At which share of Al replaced by Sc does the lattice parameter a of AlAgO2 (R-3m) come to 2.8871 Å, within 0.0200 Å? Runs with r2SCAN in VASP were made to find out. No runs were possible between or beyond the listed settings, which were 0, 33.3, 66.7 and 100 %.

The run at 33.3 % came first and gave 2.9866 Å. The result exceeded the target, but a single run gave no direction. A second run at 100 % gave 3.2127 Å. A straight line through the last two runs reached the target at about 4 %. The nearest setting available, 0 %, gave 2.8793 Å. The value lay within the tolerance, which ended the search.

The runs were made in the following order.

<table>
<tr><th>share replaced (%)</th><th>a (Å)</th></tr>
<tr><td>33.3</td><td>2.9866</td></tr>
<tr><td>100</td><td>3.2127</td></tr>
<tr><td>0</td><td>2.8793</td></tr>
</table>